### Finding the strain along [010] under uniaxial stress that gives TiW (Cmmm) a target uniaxial stress

Target: a uniaxial stress of 5.540 GPa for TiW (Cmmm), to within 0.700 GPa, by varying the strain along [010] under uniaxial stress. Calculations were done with PBEsol in VASP. We can carry out calculations at -3, -1.5, +1.5 and +3 %, and at no other settings.

The first run, at -3 %, gives -7.363 GPa. The current value is too low. As more stretching needs more tensile stress, +1.5 % is the sensible next step, and it gives 3.312 GPa. A straight line through the last two runs reaches the target at about +2.4 %. The nearest available setting is +3 %, which gives 5.809 GPa. That meets the tolerance, and the search finishes after three runs.